We searched 8 crystals of space group P-3m1 for a bulk modulus of 151.56 GPa within 6.00 GPa, running PW91 in SIESTA on one candidate at a time.

Earlier calculations had given the formation energy for every candidate, as listed below.

```
candidate  formation energy (eV/atom)
MgHg2N2                         0.302
Sc2InN3                        -1.397
Y2InN3                         -1.308
YSc2N3                         -2.094
Mg2CdSb2                       -0.208
Mg3P2                          -0.688
MgZn2N2                        -0.413
KAgCl2                         -1.327
```

The choice was guided by earlier results for crystals of space group P-3m1: a higher formation energy mostly went with a lower bulk modulus.

1. For the first candidate, Sc2InN3, the bulk modulus came out as 183.63 GPa.
2. The result was above the target, so Mg3P2 came next, at a higher formation energy of -0.688 eV/atom. It gave 60.14 GPa.
3. A straight line through the last two results put the target at a formation energy of about -1.213 eV/atom. Of those left, Y2InN3 came nearest, at -1.308 eV/atom, and gave 153.57 GPa.

With this result the crystal was identified, and the search was complete.